Search among crystals that contain nitrogen for a specified value of the density

The task is to identify which of 12 crystals that contain nitrogen has a density of 9.6 g/cm³ within 0.2 g/cm³. Candidates are calculated one after another with MACE-MPA-0, using MACE.

The candidates are listed below together with their mean atomic masses, which are known in advance.

| candidate | structure | mean atomic mass (u) |
|---|---|---|
| AlGaIn2AsN3 | P3m1 | 55.4 |
| Al3Ga3PN5 | Cm | 32.6 |
| YSc4GaN6 | C2 | 35.2 |
| HfNb2MoN4 | P2/m | 64.5 |
| InB5Sb4N2 | P3m1 | 57.0 |
| TlGeN2 | P6_3/mmc | 76.3 |
| Ti12Al3InN4 | Im-3m | 41.3 |
| Ta2Nb4C3N3 | P3m1 | 67.6 |
| TiSnN2 | R-3m | 48.6 |
| Al2RuN3 | Pmmn | 32.8 |
| TaNb4N5 | C2/m | 62.3 |
| Sc2AlGa3P3N3 | Cm | 38.4 |

In earlier results for crystals that contain nitrogen, the mean atomic mass and the density mostly increase together. This relation, limited to crystals that contain nitrogen, served as a guide in the search. For TaNb4N5, the first candidate, the density is calculated to be 9.3 g/cm³. Since the value is too low, the search moves to a higher mean atomic mass. For HfNb2MoN4, with 64.5 u, 9.7 g/cm³ is obtained. As this value lies within the tolerance of the target, the search among the crystals was concluded with this candidate.